Calculations with PBE in CP2K 2026.2, made for one candidate at a time, are to find which of 9 crystals of space group P3m1 has a mean nearest-neighbour distance of 2.204 Å, within 0.020 Å.

Below, each candidate is listed with its mean atomic mass, which is already known.

| candidate | mean atomic mass (u) |
|---|---|
| HfVWC3 | 74.9 |
| TaNbSi | 100.6 |
| HfMoCN | 75.1 |
| Ga2AsN | 57.1 |
| Al2Ni2Cu | 47.0 |
| GaBSbN3 | 40.7 |
| PdPtSnBi | 157.3 |
| Ga3AsPN | 54.8 |
| AlGaInN3 | 42.3 |

The choice of candidates rests on earlier results for crystals of space group P3m1: in these, a higher mean atomic mass usually comes with a larger mean nearest-neighbour distance.

The calculation for the first candidate, PdPtSnBi, yields 2.801 Å. To bring the value down, a crystal with a lower mean atomic mass is needed. HfMoCN, with 75.1 u, gives 2.215 Å. This crystal is therefore the one sought, and the search ends.